## Sr2ScS3F (I4mm): setting the lattice parameter c by changing the pressure

For Sr2ScS3F (I4mm), the pressure is changed until the lattice parameter c is 13.5989 Å, within 0.0100 Å. All runs are done with PBE in VASP. Only the values 0, 1.5, 3 and 4.5 GPa can be sampled in the calculations.

We start at 0 GPa. The result is 13.7814 Å.

The value is too high at this point. We moved to 3 GPa, since pressure usually shortens the lattice parameters. The new value is 13.6032 Å. The result is within the tolerance, so the search stops. In total we made two runs.